### Finding the share of Ga replaced by Al that gives GaInN2 (Pm) a target lattice parameter a

Find the share of Ga replaced by Al for which the lattice parameter a of GaInN2 (Pm) is 5.7496 Å, to within 0.0030 Å. The lattice parameter a comes from LDA calculations in SIESTA. The available settings are 0, 25, 50, 75 and 100 %. There are no runs at any other setting.

We start at 75 %. That gives 5.7398 Å. That is too low, and one run does not tell us which way to go. So a second run at 50 %: it gives 5.7566 Å. The results for 50 % and 75 %, two neighbouring settings, lie on either side of 5.7496 Å. Neither is within the tolerance. Closest is 50 %, at 5.7566 Å. Joining the two results with a straight line, the target is reached at about 60 %.